Al2SbAs (R3m): finding the biaxial strain in the (0001) plane that gives the wanted band gap

The question is at which biaxial strain in the (0001) plane the band gap of Al2SbAs (R3m) reaches 0.44 eV, within 0.01 eV. I answered it with calculations using PBE in GPAW 26.7.0. The available runs are at -2.4, -1.6, -0.8 and 0 %, and computing at any other setting was not possible.

I began at 0 % and got 0.37 eV. With the first run at the end of the range already too low, the search could only move one way. Running −0.8 % gave 0.41 eV.

Linearly, the last two runs point to about −1.40 %. I used −1.6 %, the nearest setting, and got 0.44 eV. That is within tolerance of the target, so the search stops here.

If you want to check the numbers, every run is in the table below, in the order of the steps above.

| strain (%) | band gap (eV) |
|---|---|
| 0 | 0.37 |
| −0.8 | 0.41 |
| −1.6 | 0.44 |